The aim here is a mean nearest-neighbour distance of 2.128 Å for MgO (rock salt), to within 0.002 Å, by adjusting the biaxial strain in the (111) plane. Each trial is a calculation with CHGNet 0.3.0 in the chgnet package. The calculations can only be carried out at a fixed set of settings, namely -1.5, 0, +1.5 and +3 %.

The search opens at -1.5 %, with a result of 2.112 Å.

With the current result too low, physics offers a clear hint: stretching a crystal usually moves its atoms apart. Following that hint, the search moves to 0 %, which gives 2.128 Å. This is close enough to the target of 2.128 Å, so the search stops after two runs.